Sequential AM05 calculations in SIESTA are used to identify, among 9 crystals of the CsCl type, a crystal with a maximum atomic spin moment of 0.939 μB within 0.100 μB. From earlier calculations, the candidates have the following mean nearest-neighbour distances:

```
candidate  mean nearest-neighbour distance (Å)
CoSi                                     2.382
VFe                                      2.460
CoMo                                     2.563
FeNi                                     2.430
FePd                                     2.595
MgMn                                     2.768
CoNi                                     2.396
MnAu                                     2.718
FePt                                     2.610
```

Previous results for crystals of the CsCl type establish a tendency for the maximum atomic spin moment to be larger where the mean nearest-neighbour distance is larger. The search makes use of this.

Starting with CoSi, the maximum atomic spin moment is 0.390 μB. The last value lies below the target. Moving to a larger mean nearest-neighbour distance, VFe (2.460 Å) is calculated, and 0.908 μB is obtained. With this result, the crystal matching the target of 0.939 μB is found.